# Using the strain along [0001] under uniaxial stress to reach a target volume per atom for W5Mo2N7 (P-6m2)

Here we want to know what strain along [0001] under uniaxial stress brings the volume per atom of W5Mo2N7 (P-6m2) to 10.358 Å³, within a tolerance of 0.008 Å³. Each step is a calculation with PET-OMat-S using UPET. You cannot pick any value you like here. Runs are possible at -2, -1, 0, +1 and +2 %, and at no other settings.

Our first try is at 0 %, and it gives 10.316 Å³. So far the value is too low. Since stretching a crystal usually gives it more volume, the next setting should lie on the side this points to, so we try +2 %. It gives 10.408 Å³. From the last two runs, a linear estimate puts the target at roughly +0.9 %. We take +1 %, the nearest available setting, and obtain 10.359 Å³. This result is close enough to the target of 10.358 Å³, and the search stops here after three runs.